Worked example: the biaxial strain in the (001) plane at which CoNi3Si2Ge2 (Pm) reaches a given mean nearest-neighbour distance

Worked exercise: using PET-MAD-S 1.6 in UPET, determine the biaxial strain in the (001) plane for which the mean nearest-neighbour distance of CoNi3Si2Ge2 (Pm) equals 2.3177 Å to within 0.0010 Å. The calculations can be carried out only at the following settings: 0, +1.5, +3 and +4.5 %.

We begin at 0 % and obtain 2.2907 Å.

Our value is too low at this stage. Since stretching a crystal usually moves its atoms apart, the next setting to try is +3 %, and it gives 2.3087 Å.

A linear estimate from the last two runs puts the target at roughly +4.5 %. The nearest setting we can use is +4.5 %, and there the result is 2.3181 Å.

The value is now close enough to 2.3177 Å, and no further runs are needed.